### Adjustment of pressure to reach a specified minimum direct gap for AlGaBN3 (P3m1)

A target minimum direct gap of 3.32 eV for AlGaBN3 (P3m1), within 0.01 eV, is approached by varying the pressure, with each run computed using PBE in VASP. Runs could be performed at 0, 1.5, 3 and 4.5 GPa only.

At 3 GPa, a value of 3.28 eV is obtained. A value below the target is obtained, so a second point is required to establish the trend. At 4.5 GPa, 3.32 eV results. The tolerance is therefore satisfied, and the search was completed after two runs.